At which biaxial strain in the (001) plane does the minimum direct gap of MgZn2Be2O5 (Cm) come to 2.350 eV, within 0.008 eV? This was determined from PBEsol calculations in SIESTA 5.4.2. Within this study, runs can be made at -3, -1.5, 0, +1.5 and +3 % and at no other setting.

The first run, at -3 %, gives 2.330 eV. -1.5 % was tried next, because the first run, made at the end of the range of settings, gave a value that was too low and left candidates on one side only. It gave 2.354 eV. The result agrees with the target of 2.350 eV within the tolerance, so the search stopped here. Exactly 2.350 eV would follow at approximately -1.75 %, as interpolated between the runs.